# Screening crystals that contain zinc for a set value of band gap

The goal is a crystal with a band gap of 1.85 eV, within 0.10 eV, from among 15 crystals that contain zinc. Each candidate is computed separately using r2SCAN in the unnamed plane-wave code. For each candidate, the mean nearest-neighbour distance is already available from previous calculations.

```json
[
  {"candidate": "ZnCdSe2", "structure": "R3m", "mean nearest-neighbour distance (Å)": 2.504},
  {"candidate": "ZnCdO2", "structure": "Pmn2_1", "mean nearest-neighbour distance (Å)": 2.019},
  {"candidate": "Zn2BeTeSe2", "structure": "P3m1", "mean nearest-neighbour distance (Å)": 2.376},
  {"candidate": "ZnCd3Te2Se2", "structure": "Cmm2", "mean nearest-neighbour distance (Å)": 2.606},
  {"candidate": "Zn4GaNi5", "structure": "P4/m", "mean nearest-neighbour distance (Å)": 2.458},
  {"candidate": "Y2ZnPt", "structure": "P4/mmm", "mean nearest-neighbour distance (Å)": 3.031},
  {"candidate": "MgZnS2", "structure": "Pmc2_1", "mean nearest-neighbour distance (Å)": 2.364},
  {"candidate": "Zn3Ga3Sb2AsS3", "structure": "Cm", "mean nearest-neighbour distance (Å)": 2.413},
  {"candidate": "Zn2SO", "structure": "Pmc2_1", "mean nearest-neighbour distance (Å)": 2.070},
  {"candidate": "Mg6Zn2GaN", "structure": "P4/mmm", "mean nearest-neighbour distance (Å)": 2.407},
  {"candidate": "ZnS", "structure": "R3m", "mean nearest-neighbour distance (Å)": 2.333},
  {"candidate": "CaZnO2", "structure": "P-6m2", "mean nearest-neighbour distance (Å)": 2.167},
  {"candidate": "Zn2CdSb2", "structure": "P-3m1", "mean nearest-neighbour distance (Å)": 2.796},
  {"candidate": "Mg3Zn2HgO6", "structure": "P3m1", "mean nearest-neighbour distance (Å)": 1.986},
  {"candidate": "ZrTiZn2O6", "structure": "R3", "mean nearest-neighbour distance (Å)": 1.956}
]
```

For crystals that contain zinc, earlier results indicate that the band gap is mostly smaller where the mean nearest-neighbour distance is larger. This serves as a guide.

For the first candidate, ZrTiZn2O6, the calculated band gap is 3.53 eV. This is too high, so a crystal with a larger mean nearest-neighbour distance is next: Zn2BeTeSe2, with 2.376 Å. It gives 1.88 eV. The target was 1.85 eV. This crystal meets it within the tolerance, so the search stops here.